Which of 14 crystals of space group R-3m has a mean nearest-neighbour distance of 2.362 Å, within 0.040 Å? The mean nearest-neighbour distance is calculated for one candidate at a time with PBEsol in VASP. The following table gives the known mean atomic mass of every candidate.

| candidate | mean atomic mass (u) |
|---|---|
| YTlTe2 | 137 |
| Y2Al3N5 | 33 |
| Ca2IN | 55 |
| Mg2Sc3GaO8 | 27 |
| Lu2ZrB6 | 56 |
| LaRh3 | 112 |
| CoNi6Pt | 76 |
| NaTlO2 | 65 |
| Mg3P2O8 | 20 |
| TaMo | 138 |
| TiZn | 57 |
| NaSnS2 | 51 |
| MgAl7 | 27 |
| GeB4 | 23 |

Within crystals of space group R-3m, earlier work shows that a larger mean nearest-neighbour distance is mostly found together with a higher mean atomic mass, and candidates are chosen accordingly.

Mg3P2O8 is taken first. Its mean nearest-neighbour distance is 1.646 Å.

The result falls short of the target. The next candidate is therefore CoNi6Pt, whose mean atomic mass is higher at 76 u, and it yields 2.374 Å.

That result is within the tolerance, and this crystal is therefore the one sought.